This report tracks a search: we vary the biaxial strain in its plane for GeSnSe4 (single layer) until its ionisation energy reaches 6.41 eV within 0.01 eV, calculating with r2SCAN in VASP. We relax the crystal structures with PBE before these calculations. At present the workflow accepts just the settings 0, +0.8, +1.6 and +3.2 %.

Our first run uses +0.8 % and returns 6.21 eV.
This is too low, and one run does not show which way to go, so we make a second run at +3.2 %. It gives 6.41 eV.
This falls within the tolerance, which completes the search in two runs.